At which pressure does the volume per atom of SrLi2SiO4 (P3_121) reach 10.58 Å³, within 0.07 Å³? This is determined here through PET-OMat-S calculations in UPET. Only the settings 0, 5, 10 and 15 GPa are accessible to the calculations.

The search begins at 15 GPa, which gives 10.23 Å³. At this stage the result is too low. It is known that pressure lowers the volume per atom. The search therefore moves to 10 GPa, where the value is 10.60 Å³. The target is thereby reached within the tolerance, which ends the search after a total of two runs. By interpolation, a value of precisely 10.58 Å³ corresponds to roughly 10.27 GPa.